Searching crystals of space group R-3m that contain nickel for a chosen density of states near the Fermi level

We had 9 crystals of space group R-3m that contain nickel and wanted one with a density of states near the Fermi level of 1.071 states/eV per atom, give or take 0.040 states/eV per atom. Each candidate took its own LDA calculation in SIESTA 5.4.2, one after the other. Before any of this, the crystal structures had been relaxed with PBEsol.

The mean atomic mass of every candidate was already known and was listed as follows.

| candidate | mean atomic mass (u) |
|---|---|
| Fe2CoNi2 | 57.60 |
| Al4NiHg | 61.20 |
| NiAgRu2 | 92.18 |
| FeNiAs4 | 69.04 |
| NiCuRu2 | 81.09 |
| NiPd | 82.56 |
| CoNiRu2 | 79.94 |
| NiPdSi4 | 46.24 |
| CoNiSi4 | 38.33 |

The choice was guided by earlier results for crystals of space group R-3m that contain nickel, where those with a higher mean atomic mass mostly also had a higher density of states near the Fermi level. We picked NiPdSi4 to start with, and it came out at 0.331 states/eV per atom. The value was too low. Next came FeNiAs4, a crystal with a higher mean atomic mass (69.04 u), and it gave 0.600 states/eV per atom. With the result below the target, we chose NiPd, which had a higher mean atomic mass at 82.56 u, and got 1.649 states/eV per atom. Going by a straight line through the two latest results, we wanted a mean atomic mass near 75.11 u. That pointed to CoNiRu2, with 79.94 u, which gave 1.343 states/eV per atom. Here is how this one ended. We were aiming for 1.071 states/eV per atom, and by then the results and the search rule had narrowed the mean atomic mass to the range from 69.04 u to 79.94 u. None of the candidates still untried fell inside it, so the search stopped. The closest value came from CoNiRu2, with 1.343 states/eV per atom.